Among 10 crystals of space group Pm that contain nitrogen, one with a density of 4.54 g/cm³ (tolerance 0.04 g/cm³) is wanted. Candidates are calculated singly with PBEsol in the unnamed plane-wave code.

Known values of the mean atomic mass for the candidates:

```
candidate      mean atomic mass (u)
Hf3Nb2Cr3N8                    61.8
HfSi2Ge3N8                     40.3
ZrSi2Ge3N8                     34.1
Al5GaIn2As5N3                  53.2
ZrSi3Ge2N8                     30.9
Al4Ga4As5N3                    50.2
TiSi2Ge3N8                     31.0
AlGa2AsN2                      44.9
YScAlGaN4                      35.8
Al2Ga4SbP2N3                   46.5
```

For crystals of space group Pm that contain nitrogen, earlier results link a higher mean atomic mass to a higher density in most cases. This trend guides which candidate is tried next. The search begins with HfSi2Ge3N8, whose density is 5.41 g/cm³. Above the target, so the search turns to a lower mean atomic mass. YScAlGaN4, at 35.8 u, yields 4.53 g/cm³. YScAlGaN4 meets the target of 4.54 g/cm³ with 4.53 g/cm³, after two runs.